# Which biaxial strain in the (100) plane gives Hf5Nb3C8 (P4/mmm) the wanted mean nearest-neighbour distance

This entry looks for the biaxial strain in the (100) plane at which Hf5Nb3C8 (P4/mmm) has a mean nearest-neighbour distance of 2.2213 Å, within 0.0020 Å. The runs use PBEsol in VASP. The settings that can be computed are -1.5, -0.75, 0, +0.75 and +1.5 %.

At 0 %, the first result is 2.2449 Å.

So far the result is too high. Since stretching a crystal usually moves its atoms apart, the search moves to -1.5 %. The value there is 2.2224 Å. This lies close enough to the target of 2.2213 Å. The search stops after two runs.